The runs below seek the biaxial strain in the (0001) plane at which Ge2Bi2Te5 (P-3m1) has a minimum direct gap of 0.639 eV, within 0.005 eV. All of them were carried out with rev-vdW-DF2 in VASP 6.6.1. Calculations in this data set can be run only at -1.5, -1, -0.5 and 0 %, and no intermediate settings are available.

The search begins at 0 %, where the result is 0.543 eV. The search began at one end of the settings, where the result turned out too low. Only one direction was left open after that, and the following run, at -0.5 %, gave 0.575 eV.

From a straight line through the previous two points, the target should lie at about -1.50 %. The run at -1.5 %, the closest setting available, returns 0.636 eV. The result falls within the tolerance around the target 0.639 eV, which ended the search after three runs.